A search was made for the biaxial strain in the (110) plane at which the density of Sr2GaSbO6 (Fm-3m) equals 6.14 g/cm³ to within 0.02 g/cm³, using PBEsol as implemented in Quantum ESPRESSO. Only the settings -1, 0, +1 and +2 % can be examined, as the runs are restricted to these values.

The first calculation, at 0 %, gives 6.28 g/cm³.

It is known that stretching a crystal usually lowers its density. As the result so far was too high, the search continued with +2 %, yielding 6.11 g/cm³.

Since the target falls between the values obtained at 0 % and +2 %, the setting +1 % is tried next, yielding 6.19 g/cm³.

The neighbouring settings +1 % and +2 % enclose the target of 6.14 g/cm³, yet both results miss it by more than the tolerance. The best available choice is therefore +2 %, which gives 6.11 g/cm³. A straight line between the two results meets the target near +1.6 %.